We ask at which biaxial strain in the plane normal to [001] the shortest interatomic distance of C (P6/mmm) reaches 1.425 Å within 0.002 Å, and answer this with r2SCAN+rVV10 calculations in the unnamed code. We compute this quantity only at -1.35, 0, +0.42 and +3.98 %.

We start at 0 % and obtain 1.418 Å. With the current value too low, we turn to +3.98 %, because stretching a crystal usually moves its atoms apart. This run yields 1.474 Å. The straight line through the two most recent points crosses the target at roughly +0.50 %. Running at +0.42 %, as close as the settings allow, gives 1.424 Å. This result lies within the tolerance, and the search ends.